Runs with RPBE in SIESTA 5.4.2 are used to find a crystal with an ionisation energy of 5.598 eV, within 0.200 eV. There are 11 films with (010) faces to choose from, and they are calculated one at a time. These calculations start from structures relaxed with PBEsol. For each candidate, the band gap is already known from previous calculations. The table collects these values.

\begin{tabular}{lrrr}
\hline
candidate & crystal structure & film & band gap (eV) \\
\hline
HfSnO4(010) & P2\_1/m & 6.9 Å & 2.9 \\
YScN2(010) & C2/m & 8.3 Å & 0.3 \\
TiO2(010) & P2\_1/c & 4.9 Å & 2.9 \\
NbVO5(010) & Cm & 7.4 Å & 1.9 \\
Sr2Si(010) & Pnma & 10.2 Å & 0.5 \\
GeSn2N4(010) & P2\_1/m & 8.3 Å & 0.2 \\
Si2GeC(010) & Cm & 6.8 Å & 0.3 \\
AlInO3(010) & Cc & 12.1 Å & 2.2 \\
MgZn3O4(010) & Cm & 6.5 Å & 2.1 \\
ZnGeN2(010) & P2\_1/c & 9.6 Å & 1.7 \\
NbGaO4(010) & Cmmm & 13.4 Å & 1.9 \\
\hline
\end{tabular}

The choice of candidates is guided by earlier results. For films with (010) faces, those with a larger band gap mostly have a higher ionisation energy.

The first run is for AlInO3(010). It gives 6.371 eV. This is above the target. The next crystal is ZnGeN2(010), whose band gap of 1.7 eV is smaller. It gives 5.641 eV. ZnGeN2(010) meets the target with 5.641 eV. The search took two runs.